**NbWTe4 (single layer): finding the biaxial strain in its plane that gives the wanted work function**

I want to know at which biaxial strain in its plane the work function of NbWTe4 (single layer) reaches 4.969 eV, within 0.004 eV. I answer this with PBE calculations in the unnamed plane-wave code. The available runs cover -1.5, 0, +1.5 and +3 % and nothing in between.

The run at 0 % comes out at 4.934 eV.
The value is too low. With a single run I cannot tell the direction, so I make a second run at -1.5 %, which gives 4.877 eV.
A straight line through the last two runs reaches the target at about +0.9 %. The nearest setting available is +1.5 %, which gives 4.952 eV.
The last step went the right way but not far enough, so I go further, to +3 %. It gives 4.967 eV.
This result meets the target within the tolerance, and four runs were enough.